Here is a search problem. Which of these 12 crystals of space group Pm has a band gap of 0.951 eV to within 0.030 eV? We answer it with GPAW at the HSE06@PBE level, one candidate after another. A relaxation with PBE+D3(BJ) provided the crystal structures for these calculations.

The table below gives the mean atomic mass of each candidate, which is known beforehand.

```
candidate      mean atomic mass (u)
Sb4Te2SeS3                     91.7
Bi4Se5S                       126.3
Bi3SbTe4Se2                   141.7
PtSnSeS3                       81.5
WMo3Te2Se3S3                   88.3
Mo4Se5S3                       72.9
GaIn3Se4                       91.3
Mo4Te2Se3S3                    81.0
Bi2Sb2TeSe4S                  113.7
Sb4Te4SeS                     110.8
As4Se2S2Br3Cl                  66.4
Sb8Te4SeS7                     89.4
```

This trend holds for crystals of space group Pm in earlier results: a higher mean atomic mass mostly comes with a smaller band gap. It helps us decide which candidate to try.

Our first calculation is for As4Se2S2Br3Cl, and it gives a band gap of 1.867 eV. That's above the target. Next is Bi2Sb2TeSe4S, whose mean atomic mass is higher at 113.7 u, and it gives 0.524 eV. Drawing a straight line through the last two points, we expect the target near a mean atomic mass of 98.7 u. The closest candidate left is Sb4Te2SeS3, at 91.7 u. Its result is 0.552 eV. Since the result is too low, Mo4Se5S3 comes next. Its mean atomic mass of 72.9 u is lower. The calculation gives 1.186 eV. The last two results define a straight line that meets the target at a mean atomic mass of around 79.9 u. The nearest remaining crystal is Mo4Te2Se3S3 (81.0 u), which gives 0.946 eV. This crystal meets the target, and we have found it after five runs.